# Finding the biaxial strain in the (001) plane at which ZnGa2S4 (I-4) reaches a target band gap

The goal is a band gap of 2.822 eV for ZnGa2S4 (I-4), within 0.009 eV, by adjusting the biaxial strain in the (001) plane. The runs below were done with r2SCAN in GPAW. Only the following settings can be run: -2, -1, 0, +1 and +2 %.

A first run at 0 % comes out at 2.902 eV. Too high so far. To see which way the value moves, a second run at +2 % is needed, and it gives 2.743 eV. A linear estimate based on the last two runs suggests +1.0 %. The closest setting is +1 %, and the calculation there gives 2.828 eV. That is within the tolerance, so +1 % is the answer, with a value of 2.828 eV. The search took three runs.